The question here is at which biaxial strain in the (001) plane the density of WMoS4 (Pm) reaches 6.52 g/cm³, within 0.02 g/cm³. Calculations with GFN1-xTB in tblite answer it. Since the calculations can only be done at 0, +0.75, +1.5 and +2.25 %, the question really comes down to which of these settings gets closest.

A first run at +0.75 % gives 6.49 g/cm³.

The current result is too low, and stretching a crystal usually lowers its density. Putting those two together, the next setting to try was 0 %. It gave 6.57 g/cm³. Neither 0 % nor +0.75 % gives a value within the tolerance, although the target of 6.52 g/cm³ lies between their results and they are adjacent settings. The closest is +0.75 %, with 6.49 g/cm³. A linear estimate places the target at about +0.47 %.